We ask at which biaxial strain in the (11-20) plane the volume per atom of InN (wurtzite) reaches 16.035 Å³, within 0.020 Å³, and answer with MACE-MPA-0 calculations in MACE. We treat the settings as a discrete list: -2.25, -1.5, -0.75 and 0 %. A run at any value outside this list is not possible.

A first calculation at 0 % gives 16.170 Å³. The value so far is too high. Since stretching a crystal usually gives it more volume, we move to −1.5 %, which gives 15.898 Å³.

A straight line through the last two runs reaches the target at about −0.74 %. The nearest available setting is −0.75 %, which gives 16.031 Å³. The result matches 16.035 Å³ within the tolerance, which ends the search.

All runs from the steps above appear below, listed in the order we made them.

```json
[
  {"strain (%)": 0, "volume per atom (Å³)": 16.170},
  {"strain (%)": -1.5, "volume per atom (Å³)": 15.898},
  {"strain (%)": -0.75, "volume per atom (Å³)": 16.031}
]
```